## Tuning the mean nearest-neighbour distance of HfMoN2 (P-3m1) by biaxial strain in the (11-20) plane

We seek the biaxial strain in the (11-20) plane that brings the mean nearest-neighbour distance of HfMoN2 (P-3m1) to 2.2177 Å. The tolerance is 0.0020 Å. Calculations use r2SCAN in VASP. Calculations are available only at -1.6, -0.8, 0, +0.8 and +1.6 %.

The search begins at 0 %, with a result of 2.2291 Å. The current result is too high. It is known that stretching a crystal usually moves its atoms apart. The search therefore moves to −1.6 %, which gives 2.2094 Å. A straight line through the last two runs reaches the target at about −0.93 %. The nearest available setting is −0.8 %. It gives 2.2189 Å. This value is close enough to 2.2177 Å. The search is complete after three runs.